Calculations with PET-OMat-S in UPET were run for CoNiPt (P3m1) to find the biaxial strain in the (11-20) plane giving a density of 13.8 g/cm³, within 0.1 g/cm³. The available settings were -1.5, 0, +1.5 and +3 %, and no runs were made at other values.

At 0 %, the first calculation gave 13.6 g/cm³. The result was too low, and it is known that stretching a crystal usually lowers its density. The search therefore moved to -1.5 %, which gave 13.8 g/cm³. This was within the tolerance, and the search ended there.